Searching among crystals of space group R-3m that contain sulfur for a chosen longitudinal speed of sound

This study searches among 11 crystals of space group R-3m that contain sulfur for one with a longitudinal speed of sound of 4.51 km/s, to within 0.09 km/s, calculating candidates one by one with PBE in the unnamed code. The following table lists the candidates together with their known mean atomic mass.

```
candidate	mean atomic mass (u)
KYS2	48.03
Cr3AlCd2S8	47.45
Sn2SeS3	68.76
Cd2SeS	83.96
Ge2SeS	64.07
KSbS2	56.24
Ni3SnPbS2	80.87
CsS2O6	32.56
CrAl3Cd2S8	43.87
Pb2SeS	131.36
Sn2SeS	87.11
```

Previous work on crystals of space group R-3m that contain sulfur indicates that a higher mean atomic mass usually accompanies a lower longitudinal speed of sound. This relation helps decide which candidate to try next. The search starts with Pb2SeS. Its calculated longitudinal speed of sound is 3.39 km/s. As the result falls short of the target, we turn to a crystal with a lower mean atomic mass, namely Sn2SeS (87.11 u), which yields 4.07 km/s. A straight line through the last two results puts the target at a mean atomic mass of about 58.48 u. Of the candidates left, KSbS2 (56.24 u) comes nearest, and it gave 4.51 km/s. This is the crystal the search was looking for, so no further candidates need to be checked.